Problem: which of 14 crystals that contain tungsten has a shear modulus of 163.05 GPa, within 5.00 GPa? The shear modulus is calculated with PET-OMAD-S in UPET, one candidate at a time. Earlier calculations give the following values of formation energy for the candidates.

| candidate | structure | formation energy (eV/atom) |
|---|---|---|
| WPb2 | P6_222 | 1.04 |
| Ta2NbW2C5 | C2/m | −0.33 |
| WSn2 | P6_222 | 0.41 |
| Pt3W2Ge | Cm | −0.13 |
| HfW2N3 | P-3m1 | −0.60 |
| Ti3WSi4 | Pm | −0.68 |
| RuWSi | half-Heusler | −0.11 |
| VW3 | Cmmm | −0.04 |
| W2GeSn3 | Cm | 0.27 |
| Hf2W2PbS6 | P4/mmm | −0.72 |
| TiWCN | R3m | −0.82 |
| HfTiWSi6 | P2 | −0.55 |
| W2MoSi6 | Immm | −0.50 |
| TaW2MoP4 | Cm | −0.69 |

Since earlier results for crystals that contain tungsten mostly pair a higher formation energy with a lower shear modulus, this trend directs the search. The first candidate is Hf2W2PbS6, with a shear modulus of 47.50 GPa. That is too low, so a crystal with a lower formation energy comes next: TiWCN, with a formation energy of −0.82 eV/atom. It gives 167.64 GPa. Here the crystal meets the target of 163.05 GPa, and no further candidates need checking.